For HfAlPd2 (Heusler), the pressure is sought at which the elastic constant C44 equals 33 GPa to within 1 GPa. The runs are done with PET-OMAD-S in UPET 0.3.1. The available settings are limited to 0, 4, 8 and 16 GPa.

The run at 0 GPa comes first and gives 26 GPa. Run one, at the end of the available range, fell short of the target. This left settings on a single side only. The next choice was 4 GPa, with a result of 33 GPa. This meets the target of 33 GPa within the tolerance, and the search stops after two runs.